At which strain along [100] under uniaxial stress does the band gap of CsPbBr2Cl (P4/mmm) reach 1.614 eV, within 0.020 eV? Calculations with PBE in Quantum ESPRESSO 7.5 answer this. Runs are available only at -4.5, -3, -1.5 and 0 %.

The run at −3 % comes first and gives 1.513 eV.

Since the value is too low and its trend unknown, the next run goes to −1.5 % and gives 1.615 eV. This lies within the tolerance of the target, so the search ends.